For Hf2TiRuO8 (P2), the biaxial strain in the (100) plane is changed until the density is 7.81 g/cm³, within 0.01 g/cm³. All runs are done with PBEsol in VASP. Only the values 0, +0.75, +1.5 and +2.25 % can be sampled in the calculations.

We start at 0 %. The result is 7.90 g/cm³. The last value was too high. It is known that stretching a crystal usually lowers its density. This points to +1.5 % as the next setting. The run gave 7.80 g/cm³. This is within the tolerance of the target. The search ends here. Interpolation between the runs gives about +1.350 % for a value of exactly 7.81 g/cm³.